Target: in-plane stress of ZnCu (CsCl type) at 5.599 GPa ± 0.600 GPa. Variable: biaxial strain in the (111) plane. Method PBEsol, program unnamed. Runs are available only at -2, -1, +1 and +2 %.

First run at -2 % gives -6.505 GPa. +1 % was chosen next because more stretching needs more tensile stress and the value so far is too low. It gives 2.638 GPa. From a linear fit to the last two runs, target near +2.0 %. Closest setting +2 % gives 5.302 GPa. This is within the tolerance around the target of 5.599 GPa, so the search ends here after three runs.